This search looks for the share of Ga replaced by Au that gives GaN (wurtzite) a lattice parameter c of 5.2167 Å, within 0.0100 Å. All runs use PBEsol in the unnamed plane-wave code. Only a fixed set of settings is available for runs, namely 0, 5.56, 12.5 and 25 %.

Our first run is at 12.5 %, with a result of 5.3070 Å. The value is too high, but one run does not show the direction. We try 25 % next and get 5.4635 Å.

The last two runs, joined by a straight line, point to about 5.3 %. So we take 5.56 %, the closest available setting, which gives 5.2172 Å. This falls inside the tolerance, so the search is finished.